Finding the biaxial strain in the (0001) plane that gives ZnS (wurtzite) a chosen band gap

We want to find the biaxial strain in the (0001) plane at which ZnS (wurtzite) has a band gap of 2.055 eV, within 0.010 eV. To find it, we use calculations with PBEsol, carried out in Quantum ESPRESSO. Calculations are available only at the following settings: 0, +1, +2 and +3 %.

A first run at 0 % yields 2.163 eV.

Since the first run already sat at one end of the range of settings and its value was too high, the remaining candidates all lie on one side of it. Of these, +1 % comes next, and it gives 2.146 eV.

The change was in the right direction but not large enough. So we move further, to +2 %, which gives 2.056 eV.

That is close enough to 2.055 eV, and the search stops after three runs.

To summarize, the table that follows gives each run in turn, in the order in which they were made.

| strain (%) | band gap (eV) |
|---|---|
| 0 | 2.163 |
| 1 | 2.146 |
| 2 | 2.056 |